At which pressure does the lattice parameter b of CoNiSiGe (Pmmm) come to 3.983 Å? The tolerance is 0.004 Å. Runs are done with PBEsol in VASP. The available settings are 0, 3, 6, 9 and 12 GPa. No others can be run.

Starting point: 0 GPa. Result: 4.025 Å.

The result is too high. From physics, pressure usually shortens the lattice parameters. That points to 6 GPa as the next setting. 6 GPa gives 3.984 Å. The target was 3.983 Å. This result is within the tolerance. No further runs are needed.